The aim is the biaxial strain in the (110) plane that brings the band gap of Li2O (antifluorite) to 4.816 eV within 0.010 eV. The calculations use PBEsol in Quantum ESPRESSO. Calculations are available only at 0, +1.2, +2.4 and +3.6 %.

The first run, at 0 %, gives 4.891 eV.

At the extreme setting the first result was too high, which leaves settings on one side only. The next run, at +1.2 %, gave 4.818 eV. This value falls within the tolerance, and no further runs are needed.